Target Debye temperature within a set of crystals of four elements

Using PET-MAD-S 1.6 in UPET 0.3.1, we calculate the Debye temperature of 12 crystals of four elements one by one until one reaches 244 K within 20 K. Earlier calculations give the following volume per atom for the candidates:

| candidate | volume per atom (Å³) |
|---|---|
| CdSnPbTe3 (P3m1) | 31.805 |
| CsKPt4Se6 (R3m) | 27.574 |
| AlB4As2P3 (R3m) | 13.996 |
| LaPb2PS6 (C2/m) | 24.058 |
| GeSnTeSe (P4/mmm) | 27.301 |
| ZrTiCS (R3m) | 14.141 |
| SrMoGeO6 (P312) | 13.317 |
| YGa2InN4 (P2/m) | 11.428 |
| Zr3HfTiN5 (Cm) | 11.581 |
| Nb2W2CN3 (P3m1) | 10.628 |
| Mg2Cu4Se3S3 (P3m1) | 20.378 |
| Si4Ge3Sn2Pb (Pm) | 25.809 |

Among crystals of four elements, a larger volume per atom has mostly gone with a lower Debye temperature in earlier results, and the choice follows this.

1. The first calculation, for ZrTiCS, gives 614 K.
2. Since the value is too high, we pick CsKPt4Se6, whose volume per atom is larger at 27.574 Å³. The result is 151 K.
3. The last two results, joined by a straight line, point to a volume per atom near 24.876 Å³. Among those left, LaPb2PS6 at 24.058 Å³ is closest, and it gives 174 K.
4. The result is below the target, so the next candidate has a smaller volume per atom. Mg2Cu4Se3S3, at 20.378 Å³, gives 249 K.

With the target, 244 K, met, this is the crystal sought. The search ends after four runs.